Crystals of three elements: matching a target volume per atom

Among 14 crystals of three elements, one with a volume per atom of 22.5 Å³ is sought. The tolerance is 0.8 Å³. Candidates are calculated one after the other with LDA in CP2K 2026.2.

The table below gives the known mean atomic mass of each candidate.

| candidate | structure | mean atomic mass (u) |
|---|---|---|
| CdSn3S4 | Pm-3m | 74.60 |
| KCoF3 | cubic perovskite | 31.01 |
| GaCuSe2 | P-4m2 | 72.80 |
| YIn4N5 | I4/m | 61.82 |
| SiGeSn | Cm | 73.14 |
| RbCdBr3 | cubic perovskite | 87.52 |
| LaZnSb2 | P4/nmm | 111.95 |
| Zr4Sb4C | I4/mmm | 95.99 |
| Ga6AsP5 | C222 | 54.01 |
| AlGa4P5 | I-4m2 | 46.07 |
| Hg2BiBr | R3m | 172.52 |
| GeSnS4 | P2/m | 53.26 |
| B4SbAs3 | P-43m | 48.72 |
| Tl3SbSe3 | R3m | 138.83 |

The candidates are crystals of three elements. For such crystals of three elements, earlier results link a higher mean atomic mass with a larger volume per atom in most cases. The choice relies on this link.

The first candidate is KCoF3. Its volume per atom comes out at 12.4 Å³.

That is too low. The next candidate has a higher mean atomic mass. It is RbCdBr3, with a mean atomic mass of 87.52 u. It gives 31.5 Å³.

Linear estimate: the target lies at a mean atomic mass of about 60.89 u. Among those left, YIn4N5 is closest, with 61.82 u. It gives 12.7 Å³.

A linear estimate from the last two results points to a mean atomic mass near 75.22 u. The closest candidate left is CdSn3S4, with 74.60 u. Its result is 22.1 Å³.

The match is found. The search ends here, after four runs.